**Cd2TeSe (P3m1): matching a target volume per atom through the biaxial strain in the (0001) plane**

For Cd2TeSe (P3m1), we looked for the biaxial strain in the (0001) plane at which the volume per atom was 30.2 Å³, give or take 0.1 Å³. We ran bond-order in LAMMPS 22 Jul 2025 at one setting after another. We restricted ourselves to -1.5, 0, +1.5 and +3 %, because no calculations could be carried out at any other setting.

We began with a run at 0 %, which gave 30.7 Å³. We were too high at this stage. Since stretching a crystal usually gives it more volume, we moved to -1.5 %, on the side that should correct this. That run gave 30.1 Å³. That was close enough, and the search ended here.